### Selecting one of the films with (11-20) faces by its ionisation energy

The ionisation energy is to be calculated with HSE06@PBE in GPAW, one crystal at a time, until one of 17 films with (11-20) faces is found with a value of 6.158 eV, within 0.200 eV. The structures used here had been relaxed beforehand with a different method, PBEsol. The band gap of each candidate is known from earlier calculations and is listed in the table below.

| candidate | crystal structure | film | band gap (eV) |
|---|---|---|---|
| RbSrCO3F(11-20) | – | 8 Å, O at the surface | 5.23 |
| NaInS2(11-20) | R-3m | 5.7 Å | 2.43 |
| Si2Ge(11-20) | P-3m1 | 3.9 Å, H-capped | 2.78 |
| InAlSb2(11-20) | P3m1 | 11.2 Å | 1.33 |
| YAlO3(11-20) | R-3c | 7.9 Å | 5.66 |
| Zn2PI(11-20) | P3m1 | 6.1 Å | 2.89 |
| Zn2Cd2Te3Se(11-20) | – | 9 Å, Se at the surface | 2.19 |
| Li2NbBiO6(11-20) | R-3 | 10.4 Å | 2.40 |
| CdZnS2(11-20) | R3m | 7.9 Å | 3.04 |
| AlBN2(11-20) | P3m1 | 12.8 Å | 3.06 |
| LiTaO3(11-20) | R3c | 10.3 Å | 5.31 |
| AlIn2P3(11-20) | P3m1 | 8.1 Å | 2.06 |
| Zn3HgS4(11-20) | P3m1 | 5.8 Å | 3.18 |
| HfSiC2(11-20) | P6_3mc | 8.4 Å | 1.26 |
| BaSrPI(11-20) | R3m | 4.6 Å | 1.98 |
| LiGaO2(11-20) | R-3m | 5.8 Å | 4.18 |
| AlInTeC(11-20) | R3m | 3.9 Å | 2.15 |

In earlier results for films with (11-20) faces, those with a larger band gap mostly also had a higher ionisation energy. This trend is used to decide which candidate to try next.

Candidate 1 is LiTaO3(11-20), giving 8.013 eV. Because the last result exceeds the target, Zn3HgS4(11-20) is taken next for its smaller band gap of 3.18 eV. Its result is 6.767 eV. Joining the last two results by a straight line gives a band gap of roughly 2.14 eV for the target. The nearest candidate left is AlInTeC(11-20) (2.15 eV), and it gives 5.508 eV. A linear estimate from the last two results places the target near a band gap of 2.68 eV. The closest remaining candidate is Si2Ge(11-20), with 2.78 eV, which yields 5.444 eV. The result for Si2Ge(11-20) moved away from the target, against the rule of thumb, so the band gap is not all that counts. The search continues. Because the last result falls short of the target, CdZnS2(11-20) is taken next for its larger band gap of 3.04 eV. Its result is 6.776 eV. The value is too high, so the search turns to a smaller band gap: Zn2PI(11-20), at 2.89 eV, gives 6.117 eV. The result matches the target of 6.158 eV within the tolerance, and this crystal is the one sought. The search ends after six runs.